### Finding a crystal with a chosen minimum direct gap among crystals of space group Cc

Here we search among crystals. There are 12 crystals of space group Cc to choose from. We want a minimum direct gap of 1.63 eV (within 0.20 eV). Each calculation uses GPAW with PBE0@PBE and covers one candidate. Keep in mind where the structures come from. They were relaxed earlier with PBEsol.

Below is the known mean atomic mass of each candidate.

| candidate | mean atomic mass (u) |
|---|---|
| SiCO4 | 17 |
| Si2CSO | 23 |
| AlGa2N3 | 35 |
| SiGe | 50 |
| ZrSi2N4 | 29 |
| Al2InN3 | 35 |
| Si2GeN4 | 26 |
| BaGa2O4 | 49 |
| SnCO4 | 32 |
| Au2GeS3 | 94 |
| GeCO4 | 25 |
| SrGa2O4 | 42 |

We can use a trend seen in crystals of space group Cc. Those with a higher mean atomic mass mostly have a smaller minimum direct gap.

The first candidate is SiCO4. Its minimum direct gap comes out at 9.72 eV. Since the value exceeds the target, the next candidate should have a higher mean atomic mass. This is Au2GeS3, at 94 u, which yields 1.37 eV. Since the value is too low, a crystal with a lower mean atomic mass is chosen next. This is BaGa2O4, with 49 u, and it gives 5.50 eV. Too high, so the next pick has a higher mean atomic mass. That is SiGe, at 50 u, and it comes out at 1.74 eV. This crystal is the one we were looking for.